## Candidates for a given ionisation energy among films that contain potassium

The question addressed is which of 11 films that contain potassium has an ionisation energy of 1.63 eV, within 0.20 eV. The ionisation energy is calculated one candidate at a time with PBEsol in the unnamed code. For each candidate, the band gap has been determined in earlier calculations. These values are collected in the table below.

```
candidate         crystal structure    film  band gap (eV)
KNa2AsO4(100)                 I-42m   8.6 Å           3.21
KClO3(010)                   P2_1/m  11.2 Å           5.10
KNaSe(110)             half-Heusler   7.7 Å           1.77
K2HfSb2S6(10-10)                P-3  11.7 Å           1.45
KAuS(100)                      Cmcm   9.4 Å           1.92
KNa2SbS4(001)                 I-42m   7.8 Å           2.35
K2PtC2(11-20)                 P-3m1  10.2 Å           0.61
KBiS2(11-20)                   R-3m  10.2 Å           1.20
K4IrO4(100)                    I4/m   7.8 Å           0.23
KNa2Cl3(010)                   Immm  11.8 Å           4.94
K2O(110)               antifluorite   4.5 Å           1.01
```

The selection is guided by a trend seen in earlier results for films that contain potassium: where the band gap is larger, the ionisation energy is mostly higher as well.

1. A first calculation was made for KNa2AsO4(100), giving 6.26 eV.
2. That is too high, so the next candidate should have a smaller band gap: K4IrO4(100), with a band gap of 0.23 eV. It gives 1.66 eV.

This crystal is therefore taken to be the one sought, and the search is concluded after two runs.